### Finding the thickness of a film with (11-20) faces that gives GaHgSbTe (R3m) a chosen mean nearest-neighbour distance

The task is to find the thickness of a film with (11-20) faces at which GaHgSbTe (R3m) has a mean nearest-neighbour distance of 2.6641 Å, to within 0.0009 Å. The calculations use r2SCAN in the unnamed code. Only the following settings are available for runs: 4.4, 6.6, 8.9 and 11.1 Å.

Starting at 6.6 Å, we find 2.6595 Å. This is too low, and one run cannot tell us which way to go. A second run at 4.4 Å gives 2.6402 Å. That step led away from the target, so we go to the other side, to 11.1 Å, and find 2.6660 Å. Between 6.6 Å and 11.1 Å the value must pass the target. Trying 8.9 Å, we get 2.6638 Å. We have reached the target of 2.6641 Å within the tolerance, which ends the search.

The table below lists every run described above, in the order in which it was carried out.

```json
[
  {"thickness (Å)": 6.6, "mean nearest-neighbour distance (Å)": 2.6595},
  {"thickness (Å)": 4.4, "mean nearest-neighbour distance (Å)": 2.6402},
  {"thickness (Å)": 11.1, "mean nearest-neighbour distance (Å)": 2.6660},
  {"thickness (Å)": 8.9, "mean nearest-neighbour distance (Å)": 2.6638}
]
```